The question is at which biaxial strain in the (110) plane the volume per atom of MoSi (P2_13) reaches 14.391 Å³, within 0.050 Å³. I answer it with PBE calculations in VASP 6.6.1. My calculations are restricted to the settings -1.2, 0, +1.2 and +2.4 %, so I cannot evaluate any value in between.

My first calculation is at 0 %, with a result of 14.512 Å³. The result so far is too high. Since stretching a crystal usually gives it more volume, I move to −1.2 %, which gives 14.286 Å³. No available setting meets the tolerance. The target of 14.391 Å³ lies between the results for −1.2 % and 0 %, which are neighbouring settings, but neither result is close enough. The closer of the two is −1.2 %, at 14.286 Å³. A straight line between the two results reaches 14.391 Å³ at about −0.6 %.